## Which of the crystals that contain iron has the wanted volume per atom

The question here is which of 9 crystals that contain iron has a volume per atom of 25.76 Å³, within 0.30 Å³. The volume per atom is calculated with PBE in VASP 6.6.1, one candidate at a time.

Before the search, we already know the mean atomic mass of each candidate, as listed below.

| candidate | mean atomic mass (u) |
|---|---|
| TmFeBi3 (Pbcm) | 170.3 |
| Y4Fe9Si5 (R3m) | 55.5 |
| BeFeNi2 (P4/mmm) | 45.6 |
| FeCo3B4 (Pm) | 34.5 |
| FeNi2Pt (P-6m2) | 92.1 |
| Y6Mn14Fe9 (Fm-3m) | 62.2 |
| Fe5Si2Ge (Pbam) | 51.0 |
| La2MnFeO6 (R-3) | 48.5 |
| YGa3FeGe (I4mm) | 71.1 |

The choice is guided by what earlier results show for crystals that contain iron: where the mean atomic mass is higher, the volume per atom is mostly larger as well. For the first candidate, FeNi2Pt, the volume per atom comes out as 12.62 Å³. Too low. Moving to a higher mean atomic mass, the search takes TmFeBi3, at 170.3 u, which returns 25.60 Å³. That matches the target of 25.76 Å³, so this crystal is the one sought.